## Biaxial strain in the (110) plane and the mean nearest-neighbour distance of NiCu9Pt2 (P4/mmm): locating a target value

Exercise: at which biaxial strain in the (110) plane does the mean nearest-neighbour distance of NiCu9Pt2 (P4/mmm) reach 2.496 Å, within 0.003 Å? We answer this with calculations using EAM in LAMMPS 22 Jul 2025. The runs can be done at -3, -2, -1 and 0 %. No other settings are possible.

The first setting is 0 %. The value there is 2.534 Å. The value so far is too high. We know that stretching a crystal usually moves its atoms apart. So the next setting is -1 %, on the side this points to. It gives 2.514 Å.

The last two runs define a straight line. On it, the target lies at roughly -1.9 %. The closest setting we can use is -2 %, which gives 2.495 Å. This meets the target of 2.496 Å within the tolerance. The search took three runs.

Here are the runs from this exercise, listed in the order they were made.

```json
[
  {"strain (%)": 0, "mean nearest-neighbour distance (Å)": 2.534},
  {"strain (%)": -1, "mean nearest-neighbour distance (Å)": 2.514},
  {"strain (%)": -2, "mean nearest-neighbour distance (Å)": 2.495}
]
```